Exercise: which of 12 niobium-doped crystals has a maximum gap near the Fermi level of 0.48 eV, within 0.01 eV? The maximum gap near the Fermi level is calculated with rev-vdW-DF2 in VASP, one candidate at a time. Start with what is known. Earlier calculations give the following distances to the site's neighbours for the candidates.

```
candidate,crystal structure,defect,mean distance to neighbours (Å)
MoSe2,P6_3/mmc,"Nb-doped, +3.6% biaxial strain in the (0001) plane, cell of 24 atoms",2.5910
W2TeSe3,P3m1,"Nb-doped, cell of 24 atoms",2.5883
MoTeSe,P-6m2,"Nb-doped, cell of 24 atoms",2.5970
WMoS4,P-6m2,"Nb-doped, cell of 24 atoms",2.4399
WMoTe4,P-6m2,"Nb-doped, cell of 24 atoms",2.7857
WMo3Se8,Pmm2,"Nb-doped, cell of 24 atoms",2.5713
WMoSe4,P-3m1,"Nb-doped, cell of 36 atoms",2.5794
WMoTeSe3,P3m1,"Nb-doped, cell of 36 atoms",2.5886
WMoTe2Se2,P-6m2,"Nb-doped, cell of 24 atoms",2.6025
WTeSe,P-6m2,"Nb-doped, −0.5% biaxial strain in the (0001) plane, cell of 24 atoms",2.7712
WSeS,P-6m2,"Nb-doped, cell of 24 atoms",2.4684
MoS2,P6_3/mmc,"Nb-doped, cell of 24 atoms",2.4405
```

To choose, we look at earlier results for niobium-doped crystals. There, a smaller maximum gap near the Fermi level mostly goes with a larger distance to the site's neighbours.

1. We start with Nb-doped WMo3Se8. The result is 0.71 eV.
2. Too high. We move to a larger distance to the site's neighbours and choose Nb-doped WTeSe (2.7712 Å). This gives 0.47 eV.

The search ends here, since this crystal is the one we looked for.